Tuning the mean nearest-neighbour distance of Ni6Si2Ge (P-6) by pressure

For Ni6Si2Ge (P-6), we look for the pressure that gives a mean nearest-neighbour distance of 2.2893 Å within 0.0020 Å. The mean nearest-neighbour distance is calculated with LDA, using CP2K. For this question, the set of allowed settings is fixed: 0, 5, 10, 15 and 20 GPa.

The first setting tried is 0 GPa, which gives 2.2967 Å.

The next run uses 10 GPa and gives 2.2807 Å. This choice follows from two facts: the value so far is too high, and pressure usually brings the atoms closer together.

The linear estimate from the last two runs is about 4.6 GPa. At 5 GPa, the nearest available setting, the result is 2.2881 Å.

The result meets the target of 2.2893 Å within the tolerance. The search stops here.

For reference, the runs described so far are given below in the order of calculation.

```
pressure (GPa)  mean nearest-neighbour distance (Å)
0                                            2.2967
10                                           2.2807
5                                            2.2881
```